# Strain normal to the plane of AlCo2Pt (Pmmm) as a function of biaxial strain in the (100) plane

The target is a strain normal to the plane of -1.0 % for AlCo2Pt (Pmmm), within 0.1 %. To find the biaxial strain in the (100) plane that gives it, runs with PBEsol in VASP 6.6.1 were made. Runs are restricted to -1.6, -0.8, +0.8 and +1.6 %, and no intermediate settings can be computed.

With the first setting, -1.6 %, the value is 1.2 %.

So far the value is too high. Since a crystal that is stretched in a plane usually gets thinner across it, the next setting lies on the side that corrects this, and -0.8 % gives 0.6 %.

From a linear estimate through the last two runs, the target lies at about +1.33 %. The closest setting, +1.6 %, gives -1.0 %.

The target of -1.0 % is met within the tolerance, and no further runs are needed.